### Picking out a crystal of wanted Debye temperature from crystals of three elements

Using SevenNet with SevenNet-l3i5, we calculate the Debye temperature of 12 crystals of three elements one at a time, until one reaches 441.51 K within 10.00 K.

The candidates and their known mean atomic masses are as follows.

| candidate | structure | mean atomic mass (u) |
|---|---|---|
| Co12PdIr3 | P-6m2 | 87 |
| Sn4Se5S3 | Cm | 80 |
| CdGe2Te3 | P-3m1 | 107 |
| SnPb3Te4 | Pm-3m | 156 |
| Mg2Hg3S5 | Imm2 | 81 |
| Cd4CF4 | I4/mmm | 60 |
| Hf5MnAs4 | C2/m | 125 |
| Al2AsP | R3m | 40 |
| GaInN2 | P3m1 | 53 |
| Co2RhIr | P3m1 | 103 |
| VCr2N3 | R32 | 33 |
| V2SnC | P6_3/mmc | 58 |

For crystals of three elements, earlier results mostly pair a higher mean atomic mass with a lower Debye temperature. Candidates are picked with this in mind. The first candidate is Hf5MnAs4, with a Debye temperature of 258.47 K. Since the result falls short, the next pick has a lower mean atomic mass: Mg2Hg3S5 at 81 u, yielding 191.76 K. Contrary to the rule of thumb, Mg2Hg3S5 moved further from the target. Mean atomic mass alone does not decide the outcome, and we carry on. Since the result falls short, the next pick has a lower mean atomic mass: VCr2N3 at 33 u, yielding 863.90 K. A straight line through the last two results puts the target at a mean atomic mass of about 63 u. Of the candidates left, Cd4CF4 comes nearest with 60 u, and it gives 239.23 K. The linear estimate from the last two results is a mean atomic mass of about 51 u. GaInN2, with 53 u, is nearest among those left and gives 439.17 K. Here the search ends, since this is the crystal that was looked for.